At which biaxial strain in the (10-10) plane does the band gap of YGa2InO6 (R3) reach 2.10 eV, within 0.01 eV? PBE calculations in VASP are used to find out. Only 0, +1, +2 and +3 % can be used as settings for the runs.

At 0 %, the first calculation yields 2.19 eV. Since the first run, at the extreme setting, came out too high, the search can only move in one direction. +2 % comes next and gives 2.00 eV. A straight line through the last two runs reaches the target at about +0.9 %. The nearest available setting is +1 %, which gives 2.10 eV. The tolerance is met, and the search concludes.